Determination of the strain along [110] under uniaxial stress yielding a specified density for Ba2ZrSnO6 (P4/mmm)

For Ba2ZrSnO6 (P4/mmm), the strain along [110] under uniaxial stress that brings the density to 6.727 g/cm³ within 0.007 g/cm³ was sought through calculations with rigid-ion Morse in LAMMPS. Results can be obtained at -2, -1, 0, +1 and +2 %, and at no other settings.

The calculation at 0 %, the first of the series, gave 6.690 g/cm³.

Because stretching a crystal usually lowers its density, a value that is too low indicates on which side the next setting should lie. Accordingly, -1 % was tried, with a result of 6.727 g/cm³. As this falls within the tolerance, no further settings were examined.